We want to find the thickness of a film with (100) faces at which TaW2Si6 (C2/m) has a surface energy of 2.428 J/m², within 0.002 J/m². The runs are done with r2SCAN, using the unnamed code. The calculations are limited to a fixed set of settings, namely 4, 7.9, 11.9 and 15.8 Å, and no values in between are available.

A first run at 4 Å yields 2.153 J/m².

The first run used a setting at one end of the available range, and its value came out too low. Only settings on one side remain, so the next run uses 11.9 Å. It gives 2.424 J/m².

Since the change went the right way but not far enough, the next run is at 15.8 Å. It gives 2.428 J/m².

The result is close enough to the target of 2.428 J/m², and no further runs are needed.